The ionisation energy of films that contain oxygen and the search for a wanted value

Among 13 films that contain oxygen, we look for one whose ionisation energy comes to 7.524 eV within 0.200 eV, calculating the ionisation energy with PBE+U in SIESTA 5.4.2 for one candidate after another. It should be said that the structures were not relaxed in these calculations but had been relaxed beforehand with PBEsol. As a starting point, the following table lists the band gap for each candidate, as known from earlier calculations.

| candidate | crystal structure | film | band gap (eV) |
|---|---|---|---|
| NaCoO2(11-20) | R-3m | 8.7 Å | 0.85 |
| VTlO3(010) | Pbcm | 21.9 Å | 2.85 |
| Sr2ZrTiO6(100) | I4/m | 8.4 Å | 3.21 |
| TiGeO4(010) | Cmmm | 9.6 Å | 1.12 |
| TiO2(110) | rutile | 6.5 Å | 2.78 |
| LiCoO2(11-20) | P6_3mc | 7.0 Å | 0.44 |
| Ti5S2O8(001) | – | 12 Å, S at the surface | 1.24 |
| HfTiO4(110) | C2/m | 7.2 Å | 3.85 |
| ScIn2Cu3O6(010) | C2/m | 9.8 Å | 0.87 |
| ZrTiO4(010) | P2_1/m | 3.8 Å | 4.26 |
| Ca3MnO4(010) | C2/m | 8.3 Å | 1.21 |
| Cs2NiO2(110) | I4/mmm | 6.2 Å | 2.75 |
| Ti5Se2O8(001) | – | 12 Å, Se at the surface | 0.75 |

Previous calculations on films that contain oxygen indicate that the ionisation energy is mostly higher where the band gap is larger. This relation, limited to films that contain oxygen, is used to choose the next candidate. We begin with NaCoO2(11-20), for which the calculation gives 3.502 eV. This is too low, so a crystal with a larger band gap comes next: HfTiO4(110), whose band gap is 3.85 eV. It gives 7.271 eV. A straight line through the last two results puts the target at a band gap of about 4.05 eV. Of the candidates left, ZrTiO4(010) comes nearest, with 4.26 eV, and it gives 7.387 eV. That agrees with 7.524 eV within the tolerance, so this crystal is the one we were looking for.